Adjusting biaxial strain in the (0001) plane to reach a chosen minimum optical phonon frequency in Mg3P2 (P-3m1)

The task was to determine at which biaxial strain in the (0001) plane Mg3P2 (P-3m1) has a minimum optical phonon frequency of 155.8 cm⁻¹ to within 0.6 cm⁻¹. I answered it with PBEsol runs in VASP 6.6.1. Calculations can be carried out at -1, -0.5, 0, +0.5 and +1 % and at no other setting.

The first run, at 0 %, gave 162.2 cm⁻¹.

With the value too high and only one run done, I chose -1 % as a probe. It gave 167.0 cm⁻¹.

The linear estimate from the two latest runs is +1.33 %. Taking the nearest setting, +1 %, I obtained 155.7 cm⁻¹.

The result lies within the tolerance of the target, so no further runs are needed.